Pressure required for a target lattice parameter b in Si5Sn (Imm2)

The aim was a lattice parameter b of 12.052 Å for Si5Sn (Imm2), with a tolerance of 0.003 Å, reached by varying the pressure. All runs were done in tblite at the GFN1-xTB level. Runs were available for 0, 0.5, 1 and 1.5 GPa, and only for these.

At 0 GPa, the starting point, the result was 12.098 Å. The result up to this point was too high, and pressure usually shortens the lattice parameters. The search accordingly moved to 0.5 GPa, where the value was 12.076 Å.

Taking a straight line through the previous two runs, the target lay at about 1.05 GPa. 1 GPa was the nearest setting available and gave 12.053 Å. The search ended here, since the result was within the tolerance.